We seek the volume per atom for which the calculated pressure of Ag (bcc) equals −2.5 GPa within 0.8 GPa. All runs use RPBE in the unnamed code. Only the settings 16.632, 19.656, 20.412 and 21.169 Å³ can be computed.

Starting at 16.632 Å³, the calculation gives 12.9 GPa.

Result so far: too high. Physical basis for the next step: a smaller volume means a higher pressure. Next setting: 19.656 Å³, giving −2.7 GPa. Since this value is within the tolerance, no further run is needed. In total, the search took two runs.